# Searching among crystals of three elements for a crystal with a chosen mean nearest-neighbour distance

Calculations at the vdW-DF-cx level in SIESTA are used here to find, one by one, which of 15 crystals of three elements has a mean nearest-neighbour distance of 2.44 Å, within 0.03 Å. The table gives the known mean atomic mass of every candidate.

```
candidate                  mean atomic mass (u)
In3Cu5O4 (C2/m)                            60.5
Hf3Se2S4 (P3m1)                            91.3
TaMoSe4 (P-6m2)                            98.8
CoAuSn8 (C222)                            120.6
NbSbBr (P3m1)                              98.2
BaCuH3 (cubic perovskite)                  40.8
AgAuPd2 (C2/m)                            129.4
Cd4Te3Se (P-43m)                          113.9
PtW3S8 (P-6m2)                             83.6
TiVN2 (P4/mmm)                             31.7
TaWS4 (P-3m1)                              82.2
TiCo2Sn (Heusler)                          71.1
TlCuF4 (R-3m)                              57.3
LaGaGe (I4_1md)                            93.8
GaAgO2 (R-3m)                              52.4
```

For crystals of three elements, earlier results indicate that mean nearest-neighbour distance is mostly larger where mean atomic mass is higher. The search uses this to pick candidates.

For the first candidate, TlCuF4, the mean nearest-neighbour distance comes out at 2.17 Å. Too low. Next is PtW3S8, whose mean atomic mass of 83.6 u is higher, with a result of 2.43 Å. Here the result is within the tolerance around the target 2.44 Å, so this is the crystal sought.